At which biaxial strain in the (0001) plane does the band gap of GaInO3 (P6_3/mmc) come to 1.302 eV, within 0.020 eV? I tried to answer this with rev-vdW-DF2 calculations in CP2K 2026.2. The structures themselves come from an earlier relaxation with PBEsol. The settings available to me were limited to -2, -1, 0, +1 and +2 %.

I started at +1 % and got 1.397 eV.

That is too high, and one run does not tell me which way to go, so I tried −1 % next. It gives 1.576 eV.

Fitting a straight line to the last two runs points to about +2.1 %. The nearest setting, +2 %, gives 1.312 eV.

That is close enough to the target of 1.302 eV, so the search ends after three runs.

The table below lists every run I have just described, in the order in which I carried them out.

| strain (%) | band gap (eV) |
|---|---|
| 1 | 1.397 |
| −1 | 1.576 |
| 2 | 1.312 |